Using PBEsol in VASP, the electronic permittivity is calculated for candidates from 11 crystals that contain aluminium in turn until one lies within 0.30 of 9.19. For each candidate, the band gap from earlier calculations is given below.

\begin{tabular}{lrr}
\hline
candidate & structure & band gap (eV) \\
\hline
AlBPN & I2\_12\_12\_1 & 0.57 \\
Al2GaAs3 & Imm2 & 1.33 \\
LiMg2AlSe4 & I-42m & 2.74 \\
Ca2AlSbO6 & Fm-3m & 2.68 \\
AlGa3O6 & Pm & 2.28 \\
NaAlO2 & P4\_12\_12 & 3.62 \\
MgAl4HgO8 & F-43m & 2.43 \\
LiAlO2 & P4\_12\_12 & 4.63 \\
ScAlN2 & P-4m2 & 2.06 \\
Al2GaP3 & P3m1 & 1.43 \\
YScAlGaN4 & Pm & 1.78 \\
\hline
\end{tabular}

The candidates are crystals that contain aluminium. For such crystals that contain aluminium, earlier results link a larger band gap with a lower electronic permittivity in most cases. The choice relies on this link.

The first candidate is ScAlN2, with an electronic permittivity of 5.97. Since the value is below the target, a crystal with a smaller band gap is chosen next. This is AlBPN (0.57 eV), which gives 11.21. Joining the two most recent results by a straight line indicates a band gap of about 1.14 eV. Among those left, Al2GaAs3 (1.33 eV) lies nearest and gives 10.80. Since the value is above the target, a crystal with a larger band gap is chosen next. This is YScAlGaN4 (1.78 eV), which gives 6.35. On a linear estimate, the target corresponds to a band gap of about 1.49 eV. Among the candidates not yet tried, Al2GaP3 is closest with 1.43 eV. Its result is 9.07. This crystal is the one that was looked for, and the search ends here.